This section searches for the share of Sc replaced by In that gives ScN (zinc blende) a density of 5.6 g/cm³, with a tolerance of 0.2 g/cm³. All runs use PBE, as implemented in ABINIT. The available settings are limited to 0, 25, 50, 75 and 100 %.

A first calculation at 50 % gives 5.1 g/cm³.

The result is too low. With only one point the direction is unknown, so the next run is at 25 %, giving 4.2 g/cm³.

The last two runs, joined by a straight line, point to about 64 %. At 75 %, the nearest available setting, the result is 5.9 g/cm³.

Since 5.6 g/cm³ falls between the results for the neighbouring settings 50 % and 75 %, and neither result is within the tolerance, no setting is accepted. The closest is 75 %, with 5.9 g/cm³. A straight line through both results meets the target at about 66 %.

The table below lists all runs described above, in the order in which they were performed.

| share replaced (%) | density (g/cm³) |
|---|---|
| 50 | 5.1 |
| 25 | 4.2 |
| 75 | 5.9 |